Setting the minimum direct gap of WTeO6 (Cmmm) by adjusting the biaxial strain in the (100) plane

Using GPAW 26.7.0 at the PBE0@PBE level, I search for the biaxial strain in the (100) plane that brings the minimum direct gap of WTeO6 (Cmmm) to 3.408 eV, with a tolerance of 0.030 eV. The geometries come from an earlier relaxation with r2SCAN, not from the method used for the properties. The settings available to me were -1.6, -0.8, 0, +0.8 and +1.6 %, and I have no results in between.

I start at 0 % and obtain 3.571 eV. Since the result is too high and one run does not indicate the direction, I add a run at +0.8 %, which gives 3.417 eV. The result agrees with 3.408 eV within the tolerance, which concluded the search. In total I made two runs.